Zn2CdHgS4 (P3m1): the biaxial strain in the (0001) plane for a given mean nearest-neighbour distance

This search looks for the biaxial strain in the (0001) plane that gives Zn2CdHgS4 (P3m1) a mean nearest-neighbour distance of 2.397 Å ± 0.001 Å. The runs are made with r2SCAN in GPAW 26.7.0. Runs are possible only at -2, -1, 0, +1 and +2 %.

The search starts at 0 %. The result is 2.404 Å.

So far the value is too high. It is known that stretching a crystal usually moves its atoms apart. This points to -1 % as the next setting. The result is 2.397 Å.

This is within the tolerance of the target. The search ends with two runs in total.